Target: an isotopically pure lattice thermal conductivity at 300 K of 28.65 W/(m K) for Al2O3 (R-3c), to within 0.50 W/(m K), by varying the strain along [1-100] under uniaxial stress. Calculations were done with r2SCAN in the unnamed plane-wave code. The settings open to us are limited to -1.5, 0, +1.5 and +3 %.

The run at 0 % comes out at 36.11 W/(m K). The value is above the target. With only one point the direction is unclear, so a second run at +1.5 % was made, giving 32.12 W/(m K). A straight line through the last two runs reaches the target at about +2.8 %. The nearest available setting is +3 %, which gives 28.35 W/(m K). That is within the tolerance of the target, so the search stops here.